Screening crystals that contain lanthanum by band gap

The target is a band gap of 3.69 eV, with a tolerance of 0.20 eV, among 13 crystals that contain lanthanum. Each candidate is calculated separately with PBEsol in VASP.

The table lists the volume per atom for each candidate, as obtained in earlier calculations.

| candidate | volume per atom (Å³) |
|---|---|
| LaGaO3 (Pnma) | 11.759 |
| La2InRuO6 (I4/m) | 12.940 |
| LaAl6 (Pm-3m) | 31.241 |
| LaYSi2O7 (C2) | 13.640 |
| LiLa2Rh2 (P4/mbm) | 22.123 |
| LaSc5Al2O12 (Cm) | 11.535 |
| LaVPb2O6 (Pmm2) | 16.429 |
| LaIn5Ir (P4/mmm) | 23.568 |
| La2MgMnO6 (R-3) | 11.446 |
| La2MgTiO6 (P2_1/c) | 12.040 |
| NaLa3Au2O6 (C2/m) | 19.143 |
| LaEuVPO8 (I-4m2) | 13.849 |
| LaFeBiO (P4/nmm) | 20.313 |

For crystals that contain lanthanum, earlier results link a larger volume per atom to a smaller band gap in most cases. This is used to pick the next candidate.

First up is La2MgTiO6. Its band gap comes out at 3.24 eV. That is too low, so the next pick has a smaller volume per atom: LaSc5Al2O12, with 11.535 Å³. It gives 3.86 eV. That is within the tolerance, so this crystal is the one being looked for.